Selecting from crystals of three elements a crystal with a required effective hole mass

Which of 9 crystals of three elements has an effective hole mass of 0.392 mₑ, within 0.040 mₑ? To find out, the effective hole mass was calculated for one candidate after another with PBE in GPAW 26.7.0. Earlier calculations give the minimum direct gap for every candidate, as shown in the following table.

```json
[
  {"candidate": "TaNbS5", "structure": "Cm", "minimum direct gap (eV)": 0.8},
  {"candidate": "K2BrCl", "structure": "P4mm", "minimum direct gap (eV)": 4.2},
  {"candidate": "CaSnSe2", "structure": "R-3m", "minimum direct gap (eV)": 1.0},
  {"candidate": "Tl3BiF6", "structure": "Fm-3m", "minimum direct gap (eV)": 2.6},
  {"candidate": "ZnCd3Te4", "structure": "P3m1", "minimum direct gap (eV)": 0.6},
  {"candidate": "Al5AsP4", "structure": "I-4", "minimum direct gap (eV)": 2.0},
  {"candidate": "Tl3SbS3", "structure": "R3m", "minimum direct gap (eV)": 1.6},
  {"candidate": "TaInO4", "structure": "P2/c", "minimum direct gap (eV)": 3.7},
  {"candidate": "InBN2", "structure": "R3m", "minimum direct gap (eV)": 0.8}
]
```

Among crystals of three elements, previous results show that the effective hole mass is mostly larger where the minimum direct gap is larger, so the choice was guided by the minimum direct gap.

I began with K2BrCl, which gives 1.282 mₑ. As this is too high, a crystal with a smaller minimum direct gap was needed, and Tl3BiF6, at 2.6 eV, gives 0.394 mₑ. This is close enough to 0.392 mₑ to meet the tolerance, so this crystal is the one that was wanted.